This section asks which of 14 crystals that contain iron reaches a maximum zone-centre phonon frequency without LO shift of 1215.74 cm⁻¹, to within 20.00 cm⁻¹. Candidates are calculated one by one with PET-OMat-S in UPET 0.3.1. Earlier calculations give the mean nearest-neighbour distance of every candidate. These values are collected in the table below.

```
candidate	structure	mean nearest-neighbour distance (Å)
Fe2Ni3	Immm	2.4886
Fe2NiPtB2	Fmm2	2.1935
Ga2FeMoGe2	P-4m2	2.5377
Fe2CoCu	P2/m	2.5173
FePd	P-3m1	2.6002
LiFePO4	R-3	1.6710
CsFeMoP2	I-4m2	2.6369
FeCoB	Amm2	2.1070
CrFe2	Fmmm	2.4419
FeCo2Pd2	R3m	2.5399
ScAl2FeO6	P-3m1	1.9219
Fe3Co2	C2/m	2.4489
Mn2FeGe	Ama2	2.4875
Fe2Ni3Ru3	Pmmm	2.5617
```

Among crystals that contain iron, a larger mean nearest-neighbour distance mostly goes with a lower maximum zone-centre phonon frequency without LO shift, as earlier results show. The search uses this to choose the next candidate.

CrFe2 is calculated first. The result is 280.10 cm⁻¹.

Being below the target, this calls for a candidate with a smaller mean nearest-neighbour distance. LiFePO4, at 1.6710 Å, gives 1214.39 cm⁻¹.

With this result, the target of 1215.74 cm⁻¹ is met within the tolerance. The crystal sought has thus been found.